## Selecting from crystals of space group R-3m by maximum zone-centre phonon frequency without LO shift

Problem: find one of 10 crystals of space group R-3m with a maximum zone-centre phonon frequency without LO shift of 146.8 cm⁻¹, allowing 5.0 cm⁻¹. Calculations use EAM in LAMMPS, one candidate at a time. Earlier calculations give the following values of volume per atom for the candidates.

\begin{tabular}{lr}
\hline
candidate & volume per atom (Å³) \\
\hline
W4Mo & 15.9 \\
Al7Ag & 16.6 \\
CoNi2Cu & 11.2 \\
FeNi2Au & 12.9 \\
Mg2Cu3Au & 16.1 \\
AlCu2Ag & 14.6 \\
AgPt & 15.3 \\
AlNi & 12.2 \\
Ag & 17.1 \\
Fe6CoPt & 11.5 \\
\hline
\end{tabular}

Earlier results for crystals of space group R-3m show that those with a larger volume per atom mostly have a lower maximum zone-centre phonon frequency without LO shift. This guides the choice of the next candidate.

Start with Fe6CoPt. The result is 291.2 cm⁻¹. The value exceeds the target, so the choice moves to a larger volume per atom. Al7Ag (16.6 Å³) gives 299.6 cm⁻¹. The result for Al7Ag moved away from the target, against the rule of thumb. The volume per atom is therefore not the only factor. The search continues. Since the value is too high, we move to Ag, which has a larger volume per atom (17.1 Å³). The result is 150.3 cm⁻¹. Since this agrees with the target 146.8 cm⁻¹, the crystal sought has been found.